This search examines 11 crystals with the Heusler structure for an elastic constant C44 of 148 GPa, with a tolerance of 3 GPa. Each candidate is calculated individually with r2SCAN, using the unnamed plane-wave code. Values of the volume per atom from earlier calculations are listed below for all candidates.

| candidate | volume per atom (Å³) |
|---|---|
| LiSc2Co | 16.5 |
| TiAlRu2 | 13.9 |
| Li2TiAl | 14.7 |
| Ni2AuSn | 14.4 |
| GaFeCo2 | 11.4 |
| FeCo2Ge | 11.6 |
| V2FeW | 13.0 |
| Al2CoAg | 13.6 |
| Al2CoCu | 12.0 |
| Al2CoAu | 13.6 |
| AlGaCo2 | 11.4 |

Earlier results for crystals with the Heusler structure show that those with a larger volume per atom mostly have a lower elastic constant C44. This guides the choice of candidates.

The first calculation, for Al2CoAg, gives 85 GPa. Since the result is too low, the search moves to a smaller volume per atom. The candidate AlGaCo2, whose volume per atom is 11.4 Å³, gives 148 GPa. The search among the crystals is therefore complete, with this crystal meeting the target of 148 GPa.